We looked for the biaxial strain in the (11-20) plane that brings the mean nearest-neighbour distance of LuGaO3 (P6_3/mmc) to 1.973 Å (tolerance 0.002 Å), calculating with PBE in VASP 6.6.1. Only -2.4, -1.6, -0.8 and 0 % can be used as settings for the runs.

The first run, at 0 %, gives 2.005 Å.
Stretching a crystal usually moves its atoms apart, as is well established. With the value too high, the search moves to −0.8 % and obtains 1.994 Å.
Drawing a straight line through the last two results suggests about −2.33 %. The nearest setting we can use is −2.4 %, giving 1.974 Å.
That meets the tolerance, and the search finishes after three runs.